Which biaxial strain in the (0001) plane gives the wanted density of states near the Fermi level for HfMoTe3Se (P3m1)

The task is to find the biaxial strain in the (0001) plane at which the density of states near the Fermi level of HfMoTe3Se (P3m1) reaches 0.351 states/eV per atom, within 0.006 states/eV per atom. Calculations with rev-vdW-DF2 in VASP answer it. The search is limited to -1, 0, +1 and +2 %. Runs cannot be made at any other setting.

At +2 %, the first calculation gives 0.242 states/eV per atom. Run one sat at the edge of the available settings. It came out too low. The remaining candidates all lie on one side. Next is +1 %. Its value is 0.261 states/eV per atom.

The change helped but was not enough. A run further on, at -1 %, gives 0.354 states/eV per atom. That is close enough to 0.351 states/eV per atom. No further runs are needed. Between the runs, interpolation places exactly 0.351 states/eV per atom at roughly -0.94 %.